We seek, among 10 titanium vacancies, a crystal with a defect formation energy of 4.524 eV. A deviation of 0.200 eV is accepted. Each candidate is calculated separately with MACE-MPA-0, using MACE. For each candidate, the outward shift of the neighbours has already been calculated. We collect these values here.

| candidate | crystal structure | defect | mean outward shift of neighbours (Å) |
|---|---|---|---|
| Ti6CN5 | P2/m | Ti vacancy (site 3 of 4), cell of 23 atoms | 0.05 |
| TiSiN2O | P2_1 | Ti vacancy, cell of 29 atoms | 0.33 |
| TiNbRu2 | P4/mmm | Ti vacancy, cell of 31 atoms | 0.05 |
| TiTaAl6 | Cmmm | Ti vacancy, cell of 31 atoms | -0.03 |
| HfTi3Be4Si4 | P2/m | Ti vacancy (site 3 of 3), cell of 23 atoms | -0.03 |
| TiGe2 | Fddd | Ti vacancy, cell of 35 atoms | -0.03 |
| TiCrC2 | R-3m | Ti vacancy, cell of 27 atoms | 0.00 |
| ZrTiAl2Sb2 | F222 | Ti vacancy, cell of 35 atoms | 0.01 |
| Ti4H5 | P-42m | Ti vacancy, cell of 35 atoms | -0.07 |
| Ti5C2N3 | R-3m | Ti vacancy (site 2 of 3), cell of 39 atoms | 0.08 |

We draw on earlier results for titanium vacancies. In these, a larger outward shift of the neighbours usually comes with a higher defect formation energy. The search is guided accordingly.

We begin with the Ti vacancy in TiNbRu2. The result is 2.483 eV.

Too low. We move to a larger outward shift of the neighbours and select the Ti vacancy in Ti5C2N3, with 0.08 Å. There the value is 4.419 eV.

This crystal meets the requirement, and the search ends.